Using VASP with r2SCAN (shifted to the r2SCAN0 gap), the search determines the share of Al replaced by Ga at which the refractive index at 193 nm of Al4C3 (R-3m) equals 3.161, within a tolerance of 0.050. Runs are possible only at the following settings: 0, 25, 62.5, 87.5 and 100 %.

A first calculation at 100 % yields 2.949.

With the starting setting at the edge of what is available and its result below the target, the search can only proceed in one direction. It moves to 87.5 %, where the calculation returns 3.162. This meets the target within the allowed tolerance, and the search ends with two runs in total.